### Screening crystals that contain tin for a target Debye temperature

Here is how I searched 15 crystals that contain tin for a Debye temperature of 639.1 K, within 20.0 K. The runs used r2SCAN in the unnamed plane-wave code, one candidate at a time.

From earlier calculations, the candidates have the following volumes per atom.

| candidate | volume per atom (Å³) |
|---|---|
| AgPdSn2 (P-3m1) | 21.5 |
| Si9Ge2Sn (Cm) | 21.6 |
| CuPdSn2 (P-3m1) | 19.3 |
| SnSe2 (Fd-3m) | 27.2 |
| VSnO4 (Cmmm) | 10.9 |
| Ge3SnSe8 (C2) | 29.3 |
| Ac2ZnSn (Heusler) | 32.4 |
| Lu5Sn3 (P6_3/mcm) | 26.1 |
| CoNiSn2 (P4/mmm) | 15.3 |
| SiSn (zinc blende) | 27.2 |
| MnNiSn (P6_3/mmc) | 15.3 |
| SnPb2Se3 (P-3m1) | 28.8 |
| Ge3Sn2C (Imm2) | 22.2 |
| TiCo2Sn (Heusler) | 13.9 |
| CaCoNiSn2 (I-4m2) | 20.4 |

Among crystals that contain tin, a larger volume per atom mostly goes with a lower Debye temperature. That guides the choice here.

The first run was for CuPdSn2. It gave a Debye temperature of 249.3 K.

The value was too low, so the next candidate needed a smaller volume per atom. VSnO4 has 10.9 Å³. Its result was 665.0 K.

The last two results, on a straight line, call for a volume per atom near 11.4 Å³. Among the remaining crystals, TiCo2Sn is closest with 13.9 Å³. Its result was 452.8 K.

I stopped the search after three runs. We were aiming at 639.1 K, and the crystal did not turn up. From the results and the search rule, its volume per atom should be between 10.9 Å³ and 13.9 Å³. There is no untried candidate in that range. The nearest result was for VSnO4, at 665.0 K.